How the biaxial strain in the (001) plane is chosen to give Ba2ZrTiO6 (Fm-3m) a wanted minimum direct gap

In this example, the biaxial strain in the (001) plane is sought at which the minimum direct gap of Ba2ZrTiO6 (Fm-3m) reaches 3.70 eV, within 0.01 eV. The question is answered by calculations with G0W0@PBE in VASP. The structures were not relaxed in these calculations. They had already been relaxed with PBEsol. The choice of settings is limited, since a run can be set up only at 0, +0.5, +1 and +1.5 %.

First, the calculation is run at 0 %, giving 3.80 eV. A value that is too high was found at the first setting, which lies at the edge of the available range. All remaining candidates are on one side of it. +0.5 % is therefore chosen, and the result is 3.75 eV.

A linear estimate from the last two runs puts the target at about +1.00 %. Since the nearest setting that can be used is +1 %, the next run is made there. It gives 3.70 eV. The result is close enough to the target, 3.70 eV, and no further runs are needed. In total, three runs were made.